Problem: find the biaxial strain in the (001) plane for which the in-plane stress of Si3Ge2Sn3C4 (Cm) is -0.6 GPa, within 0.2 GPa. Method: calculations with MACE-MPA-0, carried out in MACE. The available settings are -1.6, -0.8, +0.8 and +1.6 %, and no other values can be run.

The search begins with a run at -1.6 %, which gives -1.3 GPa.

It is known that more stretching needs more tensile stress. Since the value so far is too low, this points the search toward -0.8 %, and that setting gives -0.7 GPa. This meets the target of -0.6 GPa within the tolerance, and the search ends.